Finding the share of Nb replaced by Ta that gives NbN (I4_1md) a target density

The question is at which share of Nb replaced by Ta the density of NbN (I4_1md) reaches 10.8 g/cm³, within 0.4 g/cm³. I answered it with rSCAN calculations in VASP 6.6.1. For this one, runs can be done at 0, 25, 50, 75 and 100 % and nowhere in between.

The first run, at 50 %, gives 11.5 g/cm³. Too high, but a single run doesn't show the trend. A second run at 0 % gives 8.0 g/cm³. The target now lies between the results at 0 % and 50 %, so the next run is at 25 %, in between. It gives 9.7 g/cm³. Between 25 % and 50 % the result passes through 10.8 g/cm³, yet both land outside the tolerance. There is no setting in between to try. Of the two, 50 % comes closer, giving 11.5 g/cm³. Interpolating linearly, the target would be reached at roughly 40 %.